**Band gap across films that contain barium: looking for a match to the target**

The goal here is to find, among 11 films that contain barium, one with a band gap of 1.70 eV, within 0.20 eV. Candidates were calculated one after another with PBEsol in Quantum ESPRESSO 7.5.

Previous calculations already provide the mean nearest-neighbour distance for all candidates. They are collected in the table.

```
candidate,crystal structure,film,mean nearest-neighbour distance (Å)
Ba2CaF6(11-20),P-3m1,4.2 Å,2.36
Ba2SrSi6(11-20),P-3m1,6.0 Å,2.72
BaSr2Ca(010),–,"13 Å, Ca at the surface",3.93
Ba3NaN(11-20),P6_3/mmc,16.7 Å,2.98
BaCo2As2(101),I4/mmm,11.1 Å,2.45
BaSr4O5(010),Immm,7.8 Å,2.53
Ba3GaN3(0001),P6_3/m,5.7 Å,2.22
BaWO4(001),I4_1/a,6.3 Å,1.93
Ba2MgSO6(110),Fm-3m,11.0 Å,1.94
BaLiTeF(100),P4/nmm,6.7 Å,2.59
BaTaSbO6(11-20),P312,5.4 Å,1.98
```

Among films that contain barium, a larger mean nearest-neighbour distance has mostly gone with a smaller band gap in earlier results, and the search uses this. A first calculation for BaSr4O5(010) yields a band gap of 2.16 eV. The result lies above the target. We therefore moved to a larger mean nearest-neighbour distance and tried Ba2SrSi6(11-20) (2.72 Å), which gives 0.00 eV. A straight line through the last two results puts the target at a mean nearest-neighbour distance of about 2.57 Å. Of the crystals left, BaLiTeF(100) comes nearest (2.59 Å), and it gives 1.64 eV. The search is finished: this is the crystal that was sought, found after three runs.